This search aimed to find the biaxial strain in the (10-10) plane that brings the minimum direct gap of AlSb (wurtzite) to 0.918 eV, within 0.010 eV. All runs used PBEsol in VASP 6.6.1. Runs were only possible at -2.25, -1.5, -0.75 and 0 %.

Starting at 0 %, we obtained 0.955 eV.

After the first run at the end of the range gave too high a value, the only settings left were on one side of it. We ran −0.75 % next. The result was 0.887 eV.

No setting met the target. −0.75 % and 0 % are neighbours among the available settings and their results bracket 0.918 eV, but neither was within the tolerance. The closest was −0.75 %, with 0.887 eV. A straight line between the two results reaches the target at about −0.41 %.